For NbMo2N3 (P-6) we search for the strain along [0001] under uniaxial stress that gives a transverse strain of 0.378 % within 0.060 %. Each run is a MACE-MPA-0 calculation in MACE. The setup allows runs at -1.5, -0.75, +0.75 and +1.5 % and at nothing in between.

Starting point: +0.75 %, which gives −0.243 %. Our last value was too low, and since a crystal that is stretched in one direction usually shrinks across it, we know where to look next. The run at −1.5 % gives 0.557 %. From the last two runs, a straight line predicts the target at roughly −1.00 %. The nearest setting on offer is −0.75 %. It yields 0.275 %. We stop here with no setting that works. The results for −1.5 % and −0.75 % lie on either side of 0.378 %, and these two settings are next to each other, so there is nothing in between to try. Neither is within the tolerance. The closest is −0.75 %, giving 0.275 %, and a straight line between the two results crosses the target at about −1.02 %.